## Finding the pressure that gives Zn2TeS (P3m1) a target density

Using PET-MAD-S 1.6 in UPET 0.3.1, we looked for the pressure at which the density of Zn2TeS (P3m1) equals 5.16 g/cm³ to within 0.01 g/cm³. Only the settings 0, 0.5, 1 and 1.5 GPa are available for runs, so the search is limited to these.

The first run, at 0.5 GPa, gives 5.07 g/cm³. Our current value is too low. Physics points the way here: pressure raises the density. Following that, we moved to 1 GPa and obtained 5.12 g/cm³. The linear estimate from the last two runs is about 1.40 GPa. The closest setting we can use is 1.5 GPa, which yields 5.16 g/cm³. The result is within the tolerance, which completes the search after three runs.